## Ba2CaMoO6 (Fm-3m): biaxial strain in the (001) plane required for a target density

The biaxial strain in the (001) plane is sought at which Ba2CaMoO6 (Fm-3m) has a density of 5.292 g/cm³, within 0.020 g/cm³, using calculations with PBE in SIESTA 5.4.2. Runs could be performed at -3, -1.5, 0, +1.5 and +3 % and at no other settings.

At 0 %, the first run yields 5.545 g/cm³. The value so far is too high. Since stretching a crystal usually lowers its density, the next setting is +1.5 %, which gives 5.421 g/cm³.

By a linear estimate from the last two runs, the target lies at about +3.1 %. The nearest setting, +3 %, yields 5.299 g/cm³. The result meets the target of 5.292 g/cm³ within the tolerance, so the search stops here.